Setting share of Se replaced by S to reach a chosen formation energy in AlAgSe2 (I-42d)

The aim is to find the share of Se replaced by S at which AlAgSe2 (I-42d) attains a formation energy of −0.80 eV/atom (tolerance 0.01 eV/atom). Calculations with LDA in CP2K 2026.2 are used to answer this. Results can be obtained at 0, 25, 50, 75 and 100 %. Intermediate or additional settings are not available.

Starting at 0 %, the value obtained is −0.59 eV/atom. An extreme setting was used for the first run, and the resulting value exceeded the target. The remaining settings all lie on one side of it. Of these, 25 % came next and gave −0.66 eV/atom. On a linear estimate from the last two runs, about 75 % is required. The run at 75 %, closest to this, gives −0.80 eV/atom. The search is complete after three runs: 75 % gives −0.80 eV/atom, meeting the target.